This entry seeks the biaxial strain in the (001) plane at which Ga7Sb3P4 (Cm) has a mean nearest-neighbour distance of 2.4508 Å. A deviation of 0.0010 Å is accepted. The runs use PBE in VASP. The permitted settings are -1.5, -0.75, 0, +0.75 and +1.5 %. Runs at other settings are not possible.

A first calculation at 0 % yields 2.4451 Å. The result up to now is too low. The relevant fact is that stretching a crystal usually moves its atoms apart. This points toward +0.75 %. At +0.75 % the value is 2.4513 Å. The run at +0.75 % gives 2.4513 Å. This is close enough to 2.4508 Å. In total, two runs were needed.